We look for a crystal among 15 crystals of space group Cm whose minimum direct gap is 0.953 eV, to within 0.100 eV. Each candidate is calculated in turn with r2SCAN, using VASP. These calculations start from structures that had previously been relaxed with LDA.

Each candidate's mean atomic mass, which is known beforehand, is given below.

```
candidate,mean atomic mass (u)
TiZnMoO6,34
Cd6TeSe2S3,88
GaAlSb2,85
SiGe2Sn,73
YSc3InN5,41
NaLaZr2O6,44
PbGeO3,66
AlB5N6,14
Ge4SN4O,39
In2Cd3SiO8,52
Sc2Cd3SiO8,42
TiZnTeO6,37
ZnPb2SeS2,104
Ga2Cd3SiO8,45
ZnCd2SeS2,72
```

For crystals of space group Cm, previous results indicate that the minimum direct gap is mostly smaller where the mean atomic mass is higher. This trend is used to choose candidates. The first candidate is TiZnTeO6, and its minimum direct gap comes out as 2.635 eV. That is above the target, so we choose ZnCd2SeS2, whose mean atomic mass of 72 u is higher. It gives 1.598 eV. A straight line through the last two results places the target at a mean atomic mass of about 94 u. The closest remaining candidate is Cd6TeSe2S3 (88 u), which gives 0.904 eV. This crystal is the one sought, and the search ends with three runs in total.